# Adjusting the biaxial strain in its plane to set the band gap of Al2BN3 (single layer)

We determine, through calculations with PBEsol in GPAW, the biaxial strain in its plane at which the band gap of Al2BN3 (single layer) equals 3.24 eV within 0.01 eV. Because the runs could be performed only at -2, -1, 0, +1 and +2 %, the search for the wanted value is restricted to these settings.

At 0 %, the initial run gives 3.30 eV. Since the value is too high and one point gives no direction, we try +1 % next, which yields 3.23 eV. The search ends at +1 %, where the result of 3.23 eV meets the target of 3.24 eV, after two runs.